Which pressure gives CO2 (P3_221) the wanted density

For CO2 (P3_221), we vary the pressure and calculate the density with PBEsol in VASP 6.6.1 until it meets 3.522 g/cm³, within 0.008 g/cm³. The available runs cover 0, 2.5, 5, 7.5 and 10 GPa and no other settings.

Starting at 0 GPa, the calculation gives 3.397 g/cm³. The value so far is too low. Since pressure raises the density, the search moves to 5 GPa, which gives 3.482 g/cm³.

The last two runs, joined by a straight line, point to roughly 7.4 GPa. At 7.5 GPa, the nearest available setting, the result is 3.523 g/cm³. This value falls within the tolerance, and the search concludes.